**Which biaxial strain in the (001) plane gives Mo (bcc) the Fermi velocity we want?**

Calculations with PBE, run in Quantum ESPRESSO 7.5, are used here to find the biaxial strain in the (001) plane that brings the Fermi velocity of Mo (bcc) to 7.641 ×10⁵ m/s within 0.020 ×10⁵ m/s. The calculations can only be run at a fixed set of settings: 0, +0.8, +1.6 and +2.4 %.

Starting at 0 %, the calculation gives 7.852 ×10⁵ m/s. With the first run at a limit of the range and its value too high, the remaining candidates all lie on one side. Trying +1.6 % next gives 7.636 ×10⁵ m/s. Close enough: the search is complete. For exactly 7.641 ×10⁵ m/s, interpolation between the runs gives a setting of about +1.563 %.